At which thickness of a film with (001) faces does the density of states near the Fermi level of Co3Ni2Pt (I4_1/amd) come to 1.58 states/eV per atom, within 0.02 states/eV per atom? This is answered with PBEsol in the unnamed code. The available runs are limited to 5.3, 10.5, 15.8 and 21 Å.

The first run, at 10.5 Å, gives 1.28 states/eV per atom. This is too low. One run does not show which way to go. So a second run is made at 15.8 Å. It gives 1.22 states/eV per atom. The direction was wrong. The next run is therefore at 5.3 Å. It gives 1.59 states/eV per atom. This is within the tolerance. The search ends here.

All runs described above are collected in the following table. They appear in the order of calculation.

| thickness (Å) | DOS within 0.2 eV of the Fermi level (states/eV per atom) |
|---|---|
| 10.5 | 1.28 |
| 15.8 | 1.22 |
| 5.3 | 1.59 |